## Search for a target maximum zone-centre phonon frequency without LO shift among crystals that contain indium

Calculations with PBEsol in the unnamed code, carried out for one candidate at a time, are used to find which of 17 crystals that contain indium has a maximum zone-centre phonon frequency without LO shift of 621.46 cm⁻¹ within 20.00 cm⁻¹. Earlier calculations give the bulk modulus of each candidate, as listed in the following table.

```
candidate,bulk modulus (GPa)
InIrO4 (I4_1md),209
InCd2AgSe4 (I-42m),53
InAuTe2 (I-42d),50
InAlSb2 (R3m),48
NbInPb2O6 (Amm2),94
GaIn3SbAs3 (Amm2),53
YSc2InN4 (P2/m),190
Li2GaInS4 (I-4),43
Sc2AlIn2N5 (R-3m),206
AlGaIn2Sb4 (P-4m2),46
In2BSb3 (Imm2),54
InCu6Sn (Fm-3m),133
Ga3In2N5 (I-4m2),164
In2CoNi (P4/mmm),143
Sc3Al2InN6 (C2/m),212
InNi2Cu (P4/mmm),166
GaIn2As2P (Cm),63
```

Earlier results for crystals that contain indium show that those with a higher bulk modulus mostly have a higher maximum zone-centre phonon frequency without LO shift. This trend guides the choice of candidates.

1. Li2GaInS4 is taken first and gives 390.96 cm⁻¹.
2. Since the result is too low, InCu6Sn is chosen next for its higher bulk modulus (133 GPa). Its calculation yields 228.76 cm⁻¹.
3. For InCu6Sn, the value departs from the target rather than approaching it. The bulk modulus thus accounts for only part of the variation, and further candidates are needed. As the result falls short of the target, the next candidate has a higher bulk modulus. This is Sc3Al2InN6, at 212 GPa, which gives 633.62 cm⁻¹.

This crystal thus meets the target of 621.46 cm⁻¹ within the tolerance and ends the search after three runs.